Using UPET with PET-OMat-S, we calculate the estimated Vickers hardness of 10 crystals of space group Pm one at a time, until one reaches 4.4 GPa within 0.2 GPa. For reference, we list the bulk modulus of each candidate. These values come from earlier calculations.

```json
[
  {"candidate": "Al3GaP2N2", "bulk modulus (GPa)": 117},
  {"candidate": "Al3In5Sb6AsP", "bulk modulus (GPa)": 44},
  {"candidate": "AlGa3SbAsP2", "bulk modulus (GPa)": 62},
  {"candidate": "In2AsP", "bulk modulus (GPa)": 53},
  {"candidate": "Ga2In2As3N", "bulk modulus (GPa)": 61},
  {"candidate": "Si7Sn", "bulk modulus (GPa)": 77},
  {"candidate": "Si5Ge6Sn", "bulk modulus (GPa)": 65},
  {"candidate": "Ge5SnN8", "bulk modulus (GPa)": 144},
  {"candidate": "AlGa2As2N", "bulk modulus (GPa)": 81},
  {"candidate": "AlIn3N4", "bulk modulus (GPa)": 133}
]
```

To choose among the candidates, we use a trend seen in earlier results for crystals of space group Pm: those with a higher bulk modulus mostly show a higher estimated Vickers hardness.

Our starting candidate is Al3GaP2N2. Its estimated Vickers hardness turns out to be 10.0 GPa.

The result is above the target. We therefore choose a candidate with a lower bulk modulus, namely Al3In5Sb6AsP at 44 GPa, and obtain 3.5 GPa.

From a linear estimate based on the last two runs, the target should lie at a bulk modulus near 54 GPa. The closest candidate left is In2AsP, with 53 GPa. Its result is 4.3 GPa.

The result lies within the tolerance, which makes this the crystal sought. No further candidates need to be checked.